The aim is to find the share of P replaced by Sb that brings the band gap of AlInAsP (P3m1) to 0.36 eV, with a tolerance of 0.03 eV. Runs were done with PBE in the unnamed code. It should be kept in mind that calculations are possible at 0, 33.3, 66.7 and 100 % and at no other settings.

Starting at 0 %, the result is 0.65 eV. 66.7 % was taken next, giving 0.34 eV. This follows because the first run, made at an extreme setting, was too high, so only settings on one side were left. The target of 0.36 eV is thus met within tolerance, and the search stops here. An interpolation between the calculated points places exactly 0.36 eV at roughly 62.4 %.